## Finding the number of layers at which MoS2 (P6_3/mmc) reaches a target effective hole mass

Task: find the number of layers that gave MoS2 (P6_3/mmc) an effective hole mass of 0.914 mₑ, to within 0.020 mₑ. The calculations were done with non-SCC DFTB+LJ in DFTB+ 25.1. The structures used here had first been relaxed with a different method, PBE+D3(BJ). Calculations were limited to the settings 1, 2, 3 and 5 layers.

Starting at 5 layers, we found 0.595 mₑ. With the first run at the end of the available range and its result too low, every remaining candidate lay on one side. We took 2 layers next and obtained 0.692 mₑ. Moving the right way but not far enough, we took a further step to 1 layer. It gave 0.906 mₑ. This was within the tolerance of the target, and the search ended after three runs.